This section follows a search through 14 films with (110) faces that contain chlorine for an electron affinity of 3.7 eV, with a tolerance of 0.1 eV, where each candidate was calculated in turn with PBEsol in Quantum ESPRESSO 7.5. The table below lists the mean nearest-neighbour distance of each candidate, as known from earlier calculations.

| candidate | crystal structure | film | mean nearest-neighbour distance (Å) |
|---|---|---|---|
| Cu5I2Cl3(110) | – | 9 Å, I at the surface | 2.3081 |
| Cu5Br2Cl3(110) | – | 9 Å, Br at the surface | 2.2766 |
| NaAgCl2(110) | P4/mmm | 8.3 Å | 2.7223 |
| Li3Al3Cl2F10(110) | – | 9 Å, Cl at the surface | 1.7721 |
| CaCl2(110) | fluorite | 11.7 Å | 2.7854 |
| Cu5Cl3F2(110) | – | 9 Å, F at the surface | 2.0979 |
| CuCl(110) | zinc blende | 9.4 Å | 2.2452 |
| NaCl(110) | rock salt | 9.9 Å | 2.7387 |
| Rb2ICl(110) | P4/mmm | 11.7 Å | 3.4152 |
| LiCl(110) | rock salt | 9.0 Å | 2.4280 |
| CsCl(110) | rock salt | 12.2 Å | 3.3603 |
| SrCaPCl(110) | P4/mmm | 6.1 Å | 2.8476 |
| AgCl(110) | rock salt | 9.6 Å | 2.6584 |
| CsSrCl3(110) | Cmcm | 16.5 Å | 2.9267 |

The choice of candidates was guided by a trend seen earlier for films with (110) faces that contain chlorine: where the mean nearest-neighbour distance is larger, the electron affinity is mostly smaller.

CsSrCl3(110) is taken first, and its electron affinity comes to 1.9 eV. The value is too low, which points to a crystal with a smaller mean nearest-neighbour distance, and CuCl(110), whose mean nearest-neighbour distance is 2.2452 Å, yields 4.1 eV. Drawing a straight line through the last two points gives a mean nearest-neighbour distance of roughly 2.3691 Å for the target, and the nearest remaining candidate, LiCl(110) (2.4280 Å), yields 1.5 eV. A straight line through the last two results puts the target at a mean nearest-neighbour distance of about 2.2733 Å. Of the candidates left, Cu5Br2Cl3(110) comes nearest, at 2.2766 Å, and it gives 4.1 eV. A linear estimate from the two latest results places the target near a mean nearest-neighbour distance of 2.2999 Å, so Cu5I2Cl3(110), whose mean nearest-neighbour distance of 2.3081 Å is the closest among those remaining, is next. It gives 3.8 eV. The value is close enough to 3.7 eV to identify this crystal as the one sought, after five runs.